## Finding a target minimum optical phonon frequency within crystals that contain mercury

Here 10 crystals that contain mercury are searched for a minimum optical phonon frequency of 17 cm⁻¹, within 1 cm⁻¹. PBE+D3(BJ) runs in SIESTA 5.4.2 take them one after another.

For each candidate, earlier calculations have already given the volume per atom:

```
candidate	structure	volume per atom (Å³)
CsHgSb	P6_3/mmc	38.6
Mg2HgTe2Se	P3m1	31.7
ZnCdHgS3	P3m1	23.8
ZnCdHgSe3	P3m1	27.6
ZnHgSeS	P3m1	24.9
MgZn2HgSe4	Pmm2	24.9
Zn3HgS4	P-4m2	21.3
Mg3HgO4	Cmmm	10.9
MgHg3Te2S2	P3m1	29.6
ZnHgS2	P3m1	22.8
```

For crystals that contain mercury, a larger volume per atom has mostly come with a lower minimum optical phonon frequency in earlier results, and the choice uses this.

A first run on ZnHgSeS returns a minimum optical phonon frequency of 28 cm⁻¹.

The last result is above the target, so the search moves to a larger volume per atom. ZnCdHgSe3, with 27.6 Å³, gives 20 cm⁻¹.

A straight line through the last two results puts the target at a volume per atom of about 28.6 Å³. Closest among those left is MgHg3Te2S2 (29.6 Å³), which gives 12 cm⁻¹.

No match was found. Given the rule that guided the search and the values found so far, the volume per atom of the wanted crystal should fall between 27.6 Å³ and 29.6 Å³. Every untried candidate lies outside that range. The nearest value came from ZnCdHgSe3, at 20 cm⁻¹.